### Finding the strain along [001] under uniaxial stress at which SnSiO4 (P2_1) has a given transverse strain

Find the strain along [001] under uniaxial stress for which the transverse strain of SnSiO4 (P2_1) equals -0.476 %, within 0.040 %. The calculations use PBE and run in CP2K. A calculation is possible at -1.5, -0.75, +0.75 and +1.5 %, but at no other setting.

Start with +0.75 %. The calculation returns -0.231 %.
We have a value that is too high. It is known that a crystal that is stretched in one direction usually shrinks across it. This points to +1.5 % as the next setting. That run gives -0.484 %.
This is within the tolerance, so the search ends.
If we interpolate between the runs, the value -0.476 % lies at about +1.476 %.